Calculations with PET-OMAD-S in UPET are used to find the pressure at which MoC (WC type) has a transverse speed of sound of 5.04 km/s. A deviation of up to 0.01 km/s is accepted. The available settings are 0, 2.5, 5 and 10 GPa, and no others can be run.

A first run at 0 GPa gives 4.91 km/s. The first run used a setting at one end of the range, and its result was too low. Only settings on one side of it remain. The next run uses 2.5 GPa and gives 4.94 km/s.

By a linear estimate from the last two runs, the target lies at about 10.8 GPa. The next run uses the nearest setting, 10 GPa, and gives 5.04 km/s. This is within the tolerance. The search is complete.

The table below lists every run described above, in the order in which it was made.

```
pressure (GPa)  transverse speed of sound (km/s)
0                                           4.91
2.5                                         4.94
10                                          5.04
```